At which strain along [111] under uniaxial stress does the maximum zone-centre phonon frequency without LO shift of LiH (rock salt) reach 578.30 cm⁻¹, within 2.00 cm⁻¹? This is answered by calculations with PBE in VASP. For this question, the available settings are -2, -1, 0, +1 and +2 % only.

Starting at 0 %, the calculation gives 587.77 cm⁻¹. The value is too high. To learn which way it moves, a second run is made at -2 %, and the result is 609.43 cm⁻¹.

A linear estimate gives about +0.9 %. The next run uses the nearest available setting, +1 %, and yields 577.81 cm⁻¹. The target is reached within the tolerance after three runs, and the search ends here.